Among 11 crystals of space group P4mm, I wanted to find one with a basal-plane phonon-limited resistivity at 300 K of 11.2 μΩ cm, allowing 2.0 μΩ cm. Rather than calculating all of them, I computed the basal-plane phonon-limited resistivity at 300 K with r2SCAN in the unnamed code for one candidate after another. Earlier calculations provide the Drude plasma energy of every candidate, and I collect them here.

| candidate | Drude plasma energy (eV) |
|---|---|
| TiMoGe2 | 5.168 |
| Al3NiCuRu | 5.328 |
| TaAlCoPt | 4.591 |
| NiRuSi2 | 3.167 |
| TiTaAlW | 3.034 |
| TiTaV2Ge2 | 3.523 |
| HfTaV2Ge2 | 3.419 |
| AlCu2Ag | 8.215 |
| Al3NiCuIr | 4.547 |
| ZrTaV2Ge2 | 3.427 |
| Al3NiIrRu | 4.662 |

My choice is guided by earlier results for crystals of space group P4mm, in which those with a higher Drude plasma energy mostly show a lower basal-plane phonon-limited resistivity at 300 K.

The search starts with TiTaV2Ge2. Its basal-plane phonon-limited resistivity at 300 K is 19.5 μΩ cm. The result is above the target. Moving to a higher Drude plasma energy, I took TaAlCoPt, at 4.591 eV, which gives 16.3 μΩ cm. Too high. The next choice is therefore TiMoGe2, with a higher Drude plasma energy of 5.168 eV. Its result is 13.1 μΩ cm. That matches the target of 11.2 μΩ cm, and the search among the crystals is complete.